Which of these 12 crystals of space group C2/m that contain oxygen has a Debye temperature of 399.4 K, within 10.0 K? To answer that, the candidates were calculated one at a time with PBE in VASP.

For each candidate, the mean atomic mass is already known, as listed below.

| candidate | mean atomic mass (u) |
|---|---|
| AlGaCu2O4 | 36.0 |
| Cd2Sn3O8 | 54.5 |
| ZnSiO3 | 28.3 |
| MgHfO3 | 50.2 |
| MgGeO3 | 29.0 |
| NaMnO2 | 27.5 |
| Na2LiCo3O6 | 27.1 |
| AlIn2Cu3O6 | 45.3 |
| Zr3GeO8 | 39.5 |
| LiPbIO | 89.3 |
| Mg3Zn2O5 | 28.4 |
| Na2LiRh3O6 | 38.1 |

A helpful pattern from earlier work on crystals of space group C2/m that contain oxygen is that those with a higher mean atomic mass mostly have a lower Debye temperature. We can use that to decide which candidate to try. I started with MgHfO3, which gives 348.4 K. The result is below the target. I therefore moved to a crystal with a lower mean atomic mass, namely AlIn2Cu3O6 (45.3 u), which gives 399.0 K. This crystal is the answer, since its result is within the tolerance of the target.